# A search among antimony-doped crystals for a given change in volume per atom

Among 10 antimony-doped crystals, one with a change in volume per atom of -0.7 % (tolerance 0.1 %) is sought. Candidates are calculated one after the other with PET-OMAD-S in UPET 0.3.1.

Previous calculations have established the distance to the site's neighbours of each candidate. These values are collected here.

| candidate | crystal structure | defect | mean distance to neighbours (Å) |
|---|---|---|---|
| CdHg4Te5 | R3m | Sb-doped, cell of 30 atoms | 2.71 |
| Sc5Pb3 | P6_3/mcm | Sb-doped, cell of 32 atoms | 3.14 |
| Nb3Sn | Pm-3n | Sb-doped, cell of 32 atoms | 2.93 |
| Mg2Si2AsP3 | C2 | Sb-doped, cell of 64 atoms | 2.63 |
| CoSnO2 | R-3m | Sb-doped, cell of 28 atoms | 2.23 |
| TiSi3C4 | P3m1 | Sb-doped, cell of 32 atoms | 2.08 |
| Si7Ge | R3 | Sb-doped, cell of 32 atoms | 2.61 |
| Ni4Si3Ge | R3 | Sb-doped, cell of 32 atoms | 2.60 |
| Al4AsP3 | R3m | Sb-doped, cell of 32 atoms | 2.57 |
| PdSi | Pnma | Sb-doped, cell of 32 atoms | 2.71 |

Since earlier results for antimony-doped crystals show that a larger distance to the site's neighbours mostly goes with a smaller change in volume per atom, the distance to the site's neighbours serves as a guide in this search.

For Sb-doped Al4AsP3, the first crystal calculated, the result is 1.5 %.

Since the value is too high, the next candidate is Sb-doped Sc5Pb3, with a larger distance to the site's neighbours of 3.14 Å. Its result is -0.6 %.

It matches the target of -0.7 % within the tolerance, and the search stops after two runs.